**Search over strain along [001] under uniaxial stress for a chosen band gap of ZrO2 (P4_2/nmc)**

A band gap of 6.143 eV, within 0.005 eV, is targeted for ZrO2 (P4_2/nmc) by varying the strain along [001] under uniaxial stress. All runs were made in GPAW with HSE06@PBE. Prior to these calculations, the geometries were relaxed using another method, PBE. Apart from -0.5, 0, +0.5 and +1 %, no settings are accessible to the runs.

Starting at 0 %, the result is 6.091 eV. Because the value lies below the target and the direction is unknown after one run, a run at +0.5 % followed. It gives 6.129 eV. The last step went the right way but not far enough, so +1 % is tried next. It gives 6.145 eV. The result is close enough to the target of 6.143 eV, and three runs were needed in total. An interpolation between the calculated points places exactly 6.143 eV at roughly +0.938 %.